Among 12 crystals of space group Imm2, the aim was to find one with a minimum direct gap of 4.1 eV, within 0.2 eV. Each candidate was calculated separately with GLLB-SC in GPAW. All crystals had first been relaxed with r2SCAN, and these structures were then used for the calculations. The mean atomic mass of each candidate was already known and is listed in the following table.

```
candidate     mean atomic mass (u)
CaGe6N8                      39.19
Cd3TeSeS                     95.98
Hg2PbTe2Se                  157.09
B3Sb2As                      58.48
CsRbSiI5Br                  106.76
Sn2SeS3                      68.76
Cd2PbTe2Se                  127.70
SrGe6N8                      42.36
BaGe6N8                      45.68
Si3Ge3N8                     29.59
Si5Sn                        43.19
Zr2Pb4Sb2O13                 69.66
```

Since earlier results for crystals of space group Imm2 mostly paired a higher mean atomic mass with a smaller minimum direct gap, this was used to decide which candidate to try.

1. The first candidate was Cd3TeSeS, with a calculated minimum direct gap of 1.3 eV.
2. Because the result was too low, the search turned to a lower mean atomic mass. Si3Ge3N8, with a mean atomic mass of 29.59 u, gave 4.0 eV.

The result was within the tolerance, so this crystal was the one looked for.